Finding the strain along [0001] under uniaxial stress at which GeC (R-3m) attains a chosen Poisson's ratio

The aim here is to find at which strain along [0001] under uniaxial stress the Poisson's ratio of GeC (R-3m) comes to 0.1870, within 0.0010. I answer this with PBEsol calculations in Quantum ESPRESSO. Calculations can be carried out only at the following settings: -1.2, 0, +1.2 and +2.4 %.

I began at +2.4 % and obtained 0.1596.

My first run, at an end of the range of settings, fell short of the target. With every remaining setting on one side of it, I continued with 0 % and obtained 0.1787.

A straight line through the last two runs reaches the target at about -1.0 %. The nearest available setting is -1.2 %, which gave 0.1875.

This lies within the tolerance around the target of 0.1870, so I ended the search after three runs.